The target was a transverse speed of sound of 3.03 km/s, with a tolerance of 0.08 km/s, and the candidates were 12 crystals of three elements. Each run used MACE-MPA-0 in MACE and covered a single candidate. Before the search, we gathered the mean nearest-neighbour distance of each candidate from earlier calculations:

| candidate | structure | mean nearest-neighbour distance (Å) |
|---|---|---|
| InAuO2 | R-3m | 2.11 |
| Zr2V3N5 | R-3m | 2.14 |
| SrTaO3 | cubic perovskite | 2.20 |
| In2NiCu | P2/m | 2.64 |
| CaZnO2 | Cmmm | 2.07 |
| TlAgTe | Pnma | 3.04 |
| AuSbTe2 | R3m | 2.90 |
| ZnHg3Se4 | Cm | 2.60 |
| TiNbRu4 | F-43m | 2.68 |
| AlInSe3 | R32 | 2.62 |
| TiNbS4 | Cmmm | 2.40 |
| NiCuRu2 | P3m1 | 2.56 |

The choice was guided by earlier results for crystals of three elements: among them, a larger mean nearest-neighbour distance mostly came with a lower transverse speed of sound.

A first run was made for TiNbS4, giving 3.19 km/s.

Since the last result was too high, a candidate with a larger mean nearest-neighbour distance was taken. For NiCuRu2 (2.56 Å), 3.10 km/s was obtained.

The search was finished after two runs: the value for NiCuRu2 came to 3.10 km/s.